Among 12 crystals that contain hafnium, a crystal with a transverse speed of sound of 2.49 km/s, to within 0.08 km/s, was sought. Candidates were calculated one after another with PBEsol, using VASP 6.6.1. The following table records the volume per atom of the candidates, taken from calculations made earlier.

| candidate | structure | volume per atom (Å³) |
|---|---|---|
| SrHfO3 | cubic perovskite | 13.743 |
| HfNbC2 | P4/mmm | 11.556 |
| ZrHfO4 | R-3m | 10.692 |
| HfTiPb2O6 | Fm-3m | 12.906 |
| Hf2N2O | I4/mmm | 17.009 |
| HfPdGe | half-Heusler | 18.530 |
| ZrHfCN | P4/mmm | 12.019 |
| HfTi2SnO8 | P2 | 12.622 |
| ZrHfZn | I4mm | 19.367 |
| HfMo2C3 | P-3m1 | 10.748 |
| Hf2TiTaN4 | I-4m2 | 10.653 |
| Hf2Ni2GeSn | P-4m2 | 17.238 |

Among crystals that contain hafnium, a larger volume per atom had been found mostly to go with a lower transverse speed of sound in earlier results. The search made use of this trend.

For HfMo2C3, the first candidate, the calculated transverse speed of sound was 3.77 km/s.

To lower the result, a candidate with a larger volume per atom was selected, namely Hf2N2O (17.009 Å³). It gave 2.36 km/s.

Being too low, the result led to the choice of SrHfO3, a crystal with a smaller volume per atom of 13.743 Å³, which yielded 3.71 km/s.

The search, which comprised three runs in total, did not produce the wanted crystal. Its guiding rule and the results obtained up to that point required a volume per atom from 13.743 Å³ to 17.009 Å³, and no remaining candidate met this condition. The nearest result, 2.36 km/s, belonged to Hf2N2O.